### Tuning of the strain normal to the plane of K2TaCl6 (Fm-3m) by biaxial strain in the (110) plane

Sought is the biaxial strain in the (110) plane at which K2TaCl6 (Fm-3m) has a strain normal to the plane of 0.79 %, within 0.07 %. Calculations with r2SCAN in VASP are used. Runs are restricted to -1, -0.5, +0.5 and +1 %, and no other settings can be used.

Starting at -0.5 %, the result is 0.35 %. It is known that a crystal that is stretched in a plane usually gets thinner across it. With the current value too low, -1 % was therefore chosen next, and 0.75 % was obtained. Since the target is reached within the tolerance, the search is complete.